Adjusting the pressure to set the mean nearest-neighbour distance of Al2Cu2Ag2Au3 (P3m1)

The question here is at which pressure the mean nearest-neighbour distance of Al2Cu2Ag2Au3 (P3m1) reaches 2.6692 Å, within 0.0020 Å. We answer it with EAM calculations in LAMMPS. Only the settings 0, 1.5, 3, 4.5 and 6 GPa can be computed, and the search is restricted to these values.

Our starting point is 6 GPa, which gives 2.6235 Å. The result so far is too low, and pressure usually brings the atoms closer together. On that basis the search continues with 3 GPa, which returns 2.6458 Å. Following a straight line through the last two runs leads to roughly −0.1 GPa. The closest available setting, 0 GPa, yields 2.6695 Å. The result lies within the tolerance, which completes the search after three runs.